We sought the pressure at which the volume per atom of Na (bcc) reaches 27.46 Å³, within 0.60 Å³, using PW91 calculations in VASP 6.6.1. Within this study, runs can be made at 0, 2, 4 and 8 GPa and at no other setting.

A first calculation at 0 GPa results in 36.39 Å³. At this stage the result was too high. It is known that pressure lowers the volume per atom, so 4 GPa was chosen next, giving 27.20 Å³. The result agrees with the target of 27.46 Å³ within the tolerance, so the search stopped here. Between the runs, interpolation places 27.46 Å³ at about 3.89 GPa.